We search 11 crystals of three elements for a mean nearest-neighbour distance of 2.289 Å within 0.030 Å, running r2SCAN+rVV10 in the unnamed plane-wave code for one candidate after another.

For all candidates, the mean atomic mass is known in advance:

| candidate | structure | mean atomic mass (u) |
|---|---|---|
| GaInO3 | R-3 | 46.51 |
| Co3NiSi8 | C2/m | 38.35 |
| ScZnCu | Cmcm | 57.96 |
| TaSnSe4 | P2/m | 102.59 |
| V2Cd2O7 | C2/m | 39.88 |
| Cs2SnCl6 | Fm-3m | 66.36 |
| PtWSe4 | P2/m | 115.80 |
| Sc6InN7 | C2/m | 34.47 |
| TaNbO5 | Cmmm | 50.55 |
| ZrTiSi | P-62m | 55.73 |
| BaGeO3 | R32 | 51.59 |

Earlier results for crystals of three elements show that those with a higher mean atomic mass mostly have a larger mean nearest-neighbour distance. This guides the choice of the next candidate.

First, TaSnSe4 is calculated, giving a mean nearest-neighbour distance of 2.616 Å.

Above the target, so the search turns to a lower mean atomic mass. Cs2SnCl6, at 66.36 u, yields 2.715 Å.

For Cs2SnCl6, the result moved the wrong way. The mean atomic mass is evidently not the only factor. Since the value is too high, we choose Sc6InN7, whose mean atomic mass is lower at 34.47 u. The result is 2.227 Å.

A linear estimate from the last two results points to a mean atomic mass near 38.52 u. The closest remaining candidate is Co3NiSi8, at 38.35 u, with a result of 2.291 Å.

The search therefore ends here, with this crystal as the one sought.